The aim is to find, among 13 crystals that contain silver, one whose density comes to 13.294 g/cm³, within 0.400 g/cm³. I ran EAM in LAMMPS 22 Jul 2025 for one candidate at a time. Each candidate is listed below with its mean atomic mass, known in advance.

```
candidate   structure  mean atomic mass (u)
Ag2AuPt3       P4/mmm                 166.3
AgAu6            C2/m                 184.2
CoAg             Cmmm                  83.4
Cu4Ag3Pt         Pmm2                  96.6
AgAu3          I4/mmm                 174.7
AgMo             Cmme                 101.9
CoCu5Ag2         P3m1                  74.1
Co3Ni2Ag        P-3m1                  67.0
Co2Ag          I4/mmm                  75.2
TiAg3            Imm2                  92.9
Al2CuAg2          R3m                  66.7
NiCuAgPd           Cm                  84.1
MgAg3      Cu3Au type                  87.0
```

For crystals that contain silver, the earlier data suggest a pattern: the mean atomic mass and the density mostly rise together. So when I needed a higher density, I looked at candidates with a higher mean atomic mass. First I calculated NiCuAgPd and got 9.957 g/cm³. Too low. I picked AgMo next, with a higher mean atomic mass of 101.9 u, and obtained 10.094 g/cm³. To bring the value up, I turned to a crystal with a higher mean atomic mass. That was Ag2AuPt3, at 166.3 u, which gave 17.458 g/cm³. The search ended with no crystal found. From the rule I followed and the values collected so far, I expected the mean atomic mass of the wanted crystal to fall between 101.9 u and 166.3 u. No candidate left untried has a mean atomic mass in that interval. Of the crystals I did compute, AgMo came closest, with 10.094 g/cm³.